### Finding the pressure that gives TaSe2 (R3m) a chosen Fermi velocity

In this search, the setting that changes is the pressure, and the goal is a Fermi velocity of 2.61 ×10⁵ m/s for TaSe2 (R3m), within 0.02 ×10⁵ m/s. All runs use rVV10 in the unnamed plane-wave code. Only the following settings can be computed: 0, 2, 4, 6 and 8 GPa.

We begin at 8 GPa, which gives 2.87 ×10⁵ m/s. The first run already used a setting at one end of the available range, and its result came out too high. That leaves only settings on one side to try, so the next run uses 6 GPa. It gives 2.81 ×10⁵ m/s. A linear estimate from the last two runs puts the target near -0.7 GPa. The nearest setting we can use is 0 GPa, and it yields 2.51 ×10⁵ m/s. A straight line through the last two runs reaches the target at about 2.0 GPa. The nearest available setting is 2 GPa, which gives 2.62 ×10⁵ m/s. With this, the target of 2.61 ×10⁵ m/s is met within the tolerance, and no further runs are needed.